The question here is which of 10 crystals of space group Cm has an effective electron mass of 0.17 mₑ to within 0.01 mₑ. We calculate the effective electron mass candidate by candidate with LDA, using VASP 6.6.1.

For reference, the table below lists the band gap of each candidate, taken from earlier calculations.

```
candidate      band gap (eV)
AlGa2In3P6             1.042
Zn5CdSe3S3             1.041
Mg2ZnSeS2              2.380
AlGa2In2As5            0.331
ScAl4InN6              2.746
ScAlGa2O6              3.450
HfTi2Pb3O9             2.014
Y2ScAlGaIn3N8          1.216
AlGa6InAs6P2           0.582
Zn7Te5SeS              0.979
```

Earlier results for crystals of space group Cm show that those with a larger band gap mostly have a larger effective electron mass, and we use this to guide the choice among them.

Calculating Y2ScAlGaIn3N8 first, we find an effective electron mass of 0.37 mₑ.

Being above the target, this calls for a candidate with a smaller band gap. AlGa2In2As5, at 0.331 eV, gives 0.03 mₑ.

Drawing a straight line through the last two points, we expect the target at a band gap of roughly 0.695 eV. AlGa6InAs6P2, at 0.582 eV, is the nearest of those remaining and gives 0.05 mₑ.

Being below the target, this calls for a candidate with a larger band gap. AlGa2In3P6, at 1.042 eV, gives 0.12 mₑ.

At this point the search ends without a match. Going by the results so far and the rule that guided the search, the crystal we are looking for should have a band gap between 1.042 eV and 1.216 eV, yet none of the untried candidates falls in that range. The closest we came was AlGa2In3P6, with 0.12 mₑ.